## Biaxial strain in the (100) plane at which Na2BrF (Pmmn) attains the wanted density

Sought is the biaxial strain in the (100) plane at which Na2BrF (Pmmn) has a density of 3.05 g/cm³, within 0.01 g/cm³. Calculations with PBE in GPAW 26.7.0 are used. Only -2.4, -1.6, -0.8 and 0 % are supported as settings for new runs.

The calculation at 0 % yields 2.97 g/cm³. It is known that stretching a crystal usually lowers its density. With the current value too low, -0.8 % was therefore chosen next, and 3.00 g/cm³ was obtained.

The linear estimate based on the last two runs is -2.13 %. Taking the nearest available setting, -2.4 %, yields 3.08 g/cm³. A linear estimate from the last two runs puts the target near -1.80 %. At -1.6 %, the closest setting available, 3.04 g/cm³ is obtained. The target of 3.05 g/cm³ is thus met within the tolerance, and the search is concluded after four runs.